**A worked example: the volume per atom of GaInSb2 (P3m1) as a function of the pressure**

Suppose we need the volume per atom of GaInSb2 (P3m1) to be 32.9 Å³, to within 0.1 Å³. At which pressure does that happen? Calculations with PBE in VASP can tell us. For this question, the allowed settings are 0, 0.5, 1 and 2 GPa. A run at any other setting is not possible.

At 0 GPa, the first run comes out at 33.2 Å³. So far the value is too high. Since pressure lowers the volume per atom, the next setting should lie on the side this points to, so we try 1 GPa. It gives 32.5 Å³. Next, we draw a straight line through the last two points. It meets the target near 0.43 GPa, so we run at 0.5 GPa, the closest setting, and get 32.8 Å³. Here the result matches the target of 32.9 Å³ within the tolerance, and the search ends.

For reference, here are all the runs from this walkthrough, listed in the order they were carried out.

| pressure (GPa) | volume per atom (Å³) |
|---|---|
| 0 | 33.2 |
| 1 | 32.5 |
| 0.5 | 32.8 |